We look for the biaxial strain in the (001) plane at which the band gap of MgZnAl4O8 (Cm) reaches 4.05 eV, within 0.01 eV, using r2SCAN in VASP. We can run at -1.5, -0.75, 0, +0.75 and +1.5 % only.

At -0.75 %, the first result is 4.12 eV. This lies above the target. A second run at -1.5 % sets the direction and gives 4.15 eV. Drawing a straight line through the last two points puts the target near +1.00 %. We run the closest available setting, +0.75 %, and get 4.04 eV. This lies within the tolerance of the target, so the search ends after three runs.